Which of 14 crystals of space group Cm has a band gap of 0.611 eV, within 0.100 eV? The band gap is calculated with PBE in GPAW, one candidate at a time. The table below lists the candidates together with their formation energy, as obtained in earlier calculations.

| candidate | formation energy (eV/atom) |
|---|---|
| BaSr2CdFe2O6 | -1.8185 |
| Al2In3As2P3 | -0.3635 |
| Zr2Si2SO7 | -2.7096 |
| Si3Ge8SnPb2 | 0.1444 |
| Si9C | 0.1139 |
| SnC | 0.8571 |
| Na2Au2GePb | -0.2885 |
| Mg10Al3Tl | -0.0033 |
| HfSiN2O | -1.6918 |
| Al3Ga4As7 | -0.4039 |
| Sc2AlInN4 | -1.0611 |
| Al4GaSb5 | -0.1759 |
| Si3Ge4Sn | 0.0836 |
| Al3Ga2Sb2As3 | -0.2917 |

For crystals of space group Cm, earlier work suggests a general tendency: where the formation energy is higher, the band gap is mostly smaller. The search makes use of this. Calculated first, Na2Au2GePb has a band gap of 0.000 eV. The result falls short of the target, and the search turns to a lower formation energy. The choice is Sc2AlInN4, at -1.0611 eV/atom, which yields 1.340 eV. The target should lie near a formation energy of -0.6408 eV/atom, by a straight line through the last two results. Al3Ga4As7 has -0.4039 eV/atom, the nearest value left. The calculation gives 0.797 eV. The last result lies above the target, which points to a crystal with a higher formation energy. Al3Ga2Sb2As3, at -0.2917 eV/atom, produces 0.337 eV. With the value below the target, Al2In3As2P3 is chosen for its lower formation energy of -0.3635 eV/atom. Its result is 0.767 eV. The search ends without a candidate to propose. Its guiding rule and the values computed so far narrow the formation energy of the desired crystal to the range from -0.3635 eV/atom to -0.2917 eV/atom, and no candidate left untried falls inside it. Of the crystals examined, Al2In3As2P3 came closest, at 0.767 eV.